The question considered here is the biaxial strain in the (010) plane at which Zn2CdTe2Se (Cm) attains a mean nearest-neighbour distance of 2.5716 Å, with a tolerance of 0.0030 Å. Calculations with PBEsol, carried out in the unnamed code, are used to answer it. Calculations are available only at -2.4, -1.2, 0, +1.2 and +2.4 %.

The first run, at 0 %, gives 2.5436 Å. Stretching a crystal usually moves its atoms apart, as is known. As the value so far is too low, the search continues with +2.4 %, which produces 2.5729 Å.

This lies within the tolerance, and no further runs are required. Interpolated between the calculated points, exactly 2.5716 Å would be attained at about +2.29 %.